Which of 16 films with (110) faces that contain selenium had an ionisation energy of 5.690 eV, to within 0.050 eV, was determined by calculating one candidate at a time with PBE in Quantum ESPRESSO 7.5.

Values of the mean nearest-neighbour distance, taken from earlier calculations, were available for all candidates and are listed below.

```
candidate       crystal structure                     film  mean nearest-neighbour distance (Å)
Sr2SeS(110)                P4/mmm                   15.5 Å                                 3.04
InCuSe2(110)                I-42d                    6.2 Å                                 2.44
Pb6SeS5(110)                 P2/m                   11.1 Å                                 2.79
Cd2TeSe(110)                    –   9 Å, Se at the surface                                 2.69
Si4SeO7(110)                    –  12 Å, Se at the surface                                 1.66
Cd5Te3Se2(110)                  –  12 Å, Se at the surface                                 2.74
HgSe(110)             zinc blende                    4.4 Å                                 2.62
Hg3Te2Se(110)                   –  14 Å, Se at the surface                                 2.77
ZnSe(110)             zinc blende                    8.1 Å                                 2.43
PbSe(110)               rock salt                    8.8 Å                                 2.88
GeSnSe2(110)               Cmc2_1                    4.2 Å                                 2.63
Na2Se(110)           antifluorite                   19.4 Å                                 2.93
KAg3Se2(110)                 C2/m                    8.5 Å                                 2.64
CdSe(110)             zinc blende                    6.6 Å                                 2.63
Li3PSe2S2(110)               Fmm2                    8.7 Å                                 2.25
CaSe(110)               rock salt                    8.4 Å                                 2.86
```

The choice of candidates followed earlier results for films with (110) faces that contain selenium, in which a larger mean nearest-neighbour distance mostly came with a lower ionisation energy. Calculation began with Pb6SeS5(110), whose ionisation energy came out at 4.873 eV. The result fell short of the target, and Li3PSe2S2(110), whose mean nearest-neighbour distance was 2.25 Å, was chosen for its smaller mean nearest-neighbour distance. It gave 5.914 eV. A straight line through the last two results put the target at a mean nearest-neighbour distance of about 2.37 Å. Of the remaining candidates, ZnSe(110) (2.43 Å) came nearest and gave 5.724 eV. With this result, the crystal that had been sought was found after three runs.